Selecting from indium vacancies in crystals that contain arsenic by defect formation energy

The task is to find, among 11 indium vacancies in crystals that contain arsenic, a crystal whose defect formation energy is 2.09 eV, within 0.07 eV. Each candidate is calculated in turn with PBEsol as implemented in VASP.

Earlier calculations provide the maximum shift of a host atom for every candidate. These values are collected below.

```
candidate   crystal structure                                                defect  max. shift of a host atom (Å)
GaIn3As3P                Pmm2           In vacancy (next to 4 As), cell of 31 atoms                            0.5
In5Sb2As3                 R3m            In vacancy (site 1 of 5), cell of 29 atoms                            2.3
AlIn6As5P2                 Cm            In vacancy (site 6 of 6), cell of 27 atoms                            0.5
In2AsP                   P3m1   In vacancy (next to 1 As and 3 P), cell of 35 atoms                            0.5
In3SbAs2                   Cm            In vacancy (site 5 of 6), cell of 23 atoms                            0.3
In5AsP4                    Cm            In vacancy (site 4 of 5), cell of 29 atoms                            0.3
In2SbAs                   R3m  In vacancy (next to 3 As and 1 Sb), cell of 31 atoms                            0.9
In6SbAsP4                  Pm            In vacancy (site 1 of 6), cell of 23 atoms                            0.2
GaInBAs3                 P3m1                          In vacancy, cell of 23 atoms                            0.5
In3AsPN                  Imm2    In vacancy (next to 2 N and 2 P), cell of 29 atoms                            0.8
In8As7P                 I-42m   In vacancy (next to 3 As and 1 P), cell of 31 atoms                            0.4
```

The choice of the next candidate follows a tendency seen in earlier results for indium vacancies in crystals that contain arsenic, where a larger maximum shift of a host atom mostly goes with a lower defect formation energy.

1. For the In vacancy in In3AsPN, the first candidate, the defect formation energy comes out as 3.42 eV.
2. With the result above the target, we continue with the In vacancy in In5Sb2As3, whose maximum shift of a host atom is larger at 2.3 Å. It gives 2.04 eV.

This crystal matches the target of 2.09 eV within the tolerance and is the one that was looked for.